The question is at which biaxial strain in the (001) plane the density of FeNi6Pt (Pmm2) reaches 10.753 g/cm³, within 0.009 g/cm³. Calculations with MACE-MPA-0 in MACE 0.3.16 answer it. Calculations are available only at -1.5, -1, -0.5 and 0 %, so the answer must be chosen from these settings.

Starting at -1.5 % gives 10.867 g/cm³.
The value so far is too high. Since stretching a crystal usually lowers its density, the next run uses -1 %, which gives 10.808 g/cm³.
A straight line through the last two runs reaches the target near -0.53 %. The nearest available setting, -0.5 %, gives 10.748 g/cm³.
With this result inside the tolerance, the search stops.